The objective is to find, among 12 crystals that contain gallium, a crystal whose density is 4.21 g/cm³ within 0.08 g/cm³. Each candidate is calculated separately with GFN1-xTB in tblite.

For all candidates, the mean atomic mass is available in advance, as given in the following table.

| candidate | structure | mean atomic mass (u) |
|---|---|---|
| Al3GaSbAs3 | R3m | 62.15 |
| Nb15Ga | Pm-3m | 91.46 |
| AlGa4As5 | I-4 | 68.05 |
| Ga7BAs8 | Pm | 68.64 |
| Ga8SbAs6P | Pmm2 | 72.50 |
| Al6GaAs6N | Imm2 | 49.65 |
| Ga2In2BiAs3 | P3m1 | 100.35 |
| Ga3AlAs4 | I-42m | 66.98 |
| Al4Ga2SbAs5 | P3m1 | 61.98 |
| Ga4CdSnO8 | F-43m | 45.57 |
| Al4Ga3As6P | Cm | 56.97 |
| AlGa5As6 | R3 | 68.76 |

Among crystals that contain gallium, a higher mean atomic mass has in earlier results mostly gone with a higher density. The choice of candidates is guided accordingly. Starting with Al3GaSbAs3, the calculation yields a density of 4.45 g/cm³. Since the result exceeds the target, the next candidate should have a lower mean atomic mass. This is Al4Ga2SbAs5 (61.98 u), which gives 4.45 g/cm³. To lower the result, the next crystal has a lower mean atomic mass: Al6GaAs6N, at 49.65 u. Its calculation gives 4.09 g/cm³. Using a linear estimate from the last two results, the target corresponds to a mean atomic mass of about 53.76 u. Al4Ga3As6P is closest with 56.97 u, and its calculation yields 4.21 g/cm³. The search is therefore complete, with this crystal as the result after four runs.